The aim is to establish, by PET-MAD-S 1.6 calculations in UPET, the share of Te replaced by Se at which the lattice parameter a of SnTe2 (single layer) equals 3.975 Å to within 0.010 Å. For this study, calculations are possible at 0, 33.3, 50, 83.3 and 100 % and at no other setting.

A first calculation at 100 % yields 3.841 Å.

Starting from an extreme setting produced a value that is too low, so every remaining candidate lies on the opposite side. Running 50 % next yields 3.977 Å.

The value falls within tolerance, which concludes the search after two runs.